### Searching crystals that contain chromium for a target density

The question is which of 15 crystals that contain chromium has a density of 9.179 g/cm³ within 0.300 g/cm³. To answer it, we calculate the density with PBE in VASP 6.6.1, taking the candidates one by one.

The mean atomic mass of each candidate is known beforehand and is listed below.

```
candidate  structure  mean atomic mass (u)
HfCrN2          Pmm2                 64.62
Cr3B4           Immm                 28.46
VCrP2           Imm2                 41.22
V2CrWN4        P-3m1                 49.22
Cr2WMoN2        P4mm                 68.63
NbCrSiC       P4/mmm                 46.25
TaCrP2          P3m1                 73.72
K2CrAgF6       Fm-3m                 35.20
Cr3In2          R-3m                 77.13
CrMoO6          Pmm2                 30.49
Cr4GaCuS8      F-43m                 42.70
Zr2CrN3       I4/mmm                 46.08
TiCrCN        P4/mmm                 31.47
CrMoO4          Cmmm                 35.32
Cr3GeN          R-3m                 48.52
```

For crystals that contain chromium, earlier results suggest that the mean atomic mass and the density tend to rise together: a higher mean atomic mass mostly comes with a higher density. This helps us choose among the candidates.

1. For the first candidate, VCrP2, the density comes to 5.357 g/cm³.
2. As the last result is too low, we pick Cr2WMoN2, whose mean atomic mass of 68.63 u is higher, and find 10.595 g/cm³.
3. A linear estimate from the last two results places the target near a mean atomic mass of 61.22 u. Among those left, HfCrN2 comes closest with 64.62 u, and the calculation gives 10.665 g/cm³.
4. Against the rule of thumb, the result for HfCrN2 moved away from the target, so the mean atomic mass alone does not settle the matter. We proceed with the next step. As the last result is too high, we pick V2CrWN4, whose mean atomic mass of 49.22 u is lower, and find 9.151 g/cm³.

With this result inside the tolerance, we have found the crystal we were looking for.